Here the search runs over 14 crystals that contain vanadium, seeking a formation energy of -2.508 eV/atom within 0.100 eV/atom. We compute one candidate at a time, with PBEsol in VASP.

The table below gives the known mean atomic mass of each candidate.

| candidate | mean atomic mass (u) |
|---|---|
| VSnPbC (P3m1) | 97.2 |
| ZrV2SnH2 (Pmm2) | 52.3 |
| V3WN4 (P-3m1) | 49.1 |
| V2Sn (I4/mmm) | 73.5 |
| ScV2AgO6 (I-42m) | 35.1 |
| HfVSiC (P4/mmm) | 67.4 |
| V2SnPbO6 (Fm-3m) | 52.4 |
| ZrHfV2W2 (Pmma) | 123.2 |
| Sr3V2O7 (I4/mmm) | 39.7 |
| VZn6Mo (P4/mmm) | 67.4 |
| VInAs (C2) | 80.2 |
| Ta3VO10 (Cm) | 53.8 |
| Zr3V (Fm-3m) | 81.2 |
| Ba2VFeO6 (Pmm2) | 47.7 |

For crystals that contain vanadium, previous results suggest that the formation energy is mostly higher where the mean atomic mass is higher. The choice is guided by this.

Our first choice is V2SnPbO6. Its formation energy is -1.955 eV/atom. That is too high, so next we take a crystal with a lower mean atomic mass: Ba2VFeO6, whose mean atomic mass is 47.7 u. It gives -2.442 eV/atom. That matches -2.508 eV/atom within the tolerance, so this crystal is the one sought, found after two runs.